Setting the strain along [11-20] under uniaxial stress so that Mo2SeS3 (P3m1) has the required band gap

We seek the strain along [11-20] under uniaxial stress at which Mo2SeS3 (P3m1) has a band gap of 0.598 eV (tolerance 0.007 eV). The band gap is calculated with LDA, using PySCF 2.15.1. All structures were first relaxed using PBE+D3(BJ). We may carry out runs at 0, +1.2, +2.4 and +3.6 % and at no intermediate or additional settings.

Run 1 at 0 %: 0.648 eV. The first run, at the outermost setting, gave a value that is too high. With that, the search can only move in one direction. Next comes +2.4 %, with a result of 0.600 eV. This is within the tolerance of the target, so the search ends here.